## Search over biaxial strain in the (001) plane for a target mean nearest-neighbour distance in Mg3Zn2CdO6 (Cm)

At which biaxial strain in the (001) plane does the mean nearest-neighbour distance of Mg3Zn2CdO6 (Cm) come to 2.0218 Å, within 0.0010 Å? The question was answered with SevenNet-0 calculations carried out in SevenNet 0.13.0. Runs are available at -2, -1, 0, +1 and +2 % and at no other settings, which means the setting in question can only be one of these.

The initial run is made at 0 % and gives 2.0117 Å. It is known that stretching a crystal usually moves its atoms apart. With the current value too low, this pointed the search toward +1 %, and the run there gave 2.0168 Å. Drawing a straight line through the two most recent points puts the target at roughly +2.0 %, and the run at +2 %, the nearest available setting, yields 2.0220 Å. That is close enough to 2.0218 Å to fall within the tolerance, and no further runs were needed.